The question addressed here is which of 17 crystals of three elements has a band gap of 0.53 eV, within 0.10 eV. The band gap is calculated with PBE+D3 in Quantum ESPRESSO, one candidate at a time. Prior to these calculations, all structures were relaxed with PBEsol. The known mean atomic masses of the candidates are listed in the table below.

| candidate | structure | mean atomic mass (u) |
|---|---|---|
| ZnAgAs | half-Heusler | 82.7 |
| RbGaH4 | I-4m2 | 26.5 |
| Si2SnC3 | Cmc2_1 | 35.2 |
| Cu2AgAu | Pmm2 | 108.0 |
| BaSeS | Cc | 82.8 |
| ZnCdSe2 | P3m1 | 83.9 |
| Cu3Ag3Sn2 | Pmm2 | 94.0 |
| InCuTe2 | R-3m | 108.4 |
| Cd2TeSe | P3m1 | 107.8 |
| InAlSb2 | P3m1 | 96.3 |
| SrLiSn | P6_3/mmc | 71.1 |
| Ca3AsN | Pnma | 41.8 |
| Al2BiP | P3m1 | 73.5 |
| MgZn2O3 | Cm | 33.8 |
| Ag2CO3 | P2_1/m | 46.0 |
| Li5BiO | F-43m | 37.1 |
| In6PN5 | P3m1 | 65.8 |

Earlier results for crystals of three elements show that those with a higher mean atomic mass mostly have a smaller band gap. This guides the choice of candidates.

1. The search begins with Cd2TeSe, which gives 0.26 eV.
2. The result lies below the target. Moving to a lower mean atomic mass, the next candidate is InAlSb2, at 96.3 u, and it gives 0.43 eV.

This crystal is the one looked for, and no further candidates need to be examined.